Sought among 10 crystals that contain arsenic: a minimum direct gap of 0.673 eV, within 0.060 eV. Candidates are calculated one at a time with HSE06 in PySCF 2.15.1. Crystal structures relaxed with r2SCAN before these calculations. Already known mean atomic mass per candidate:

| candidate | structure | mean atomic mass (u) |
|---|---|---|
| GaAs | zinc blende | 72.3 |
| In4As3P | Amm2 | 89.4 |
| Al4As3P | Amm2 | 45.5 |
| Ga2AsP | P-4m2 | 61.3 |
| BaAs | P-6m2 | 106.1 |
| Al2AsP | P-4m2 | 40.0 |
| Al4SbAs2P | I-4 | 51.3 |
| In2AsP | P-4m2 | 83.9 |
| AlIn3Sb2As2 | C2 | 95.6 |
| Ga4As3P | Amm2 | 66.8 |

Earlier results for crystals that contain arsenic show that a higher mean atomic mass mostly goes with a smaller minimum direct gap. This guides the choice of candidates.

GaAs first. Its minimum direct gap comes out as 1.127 eV. Above the target, so a higher mean atomic mass is tried next. In4As3P, at 89.4 u, gives 0.350 eV. By a straight line through the last two results, the target lies near a mean atomic mass of 82.3 u. In2AsP, at 83.9 u, comes nearest and gives 0.634 eV. Match found after three runs: this crystal meets 0.673 eV within tolerance.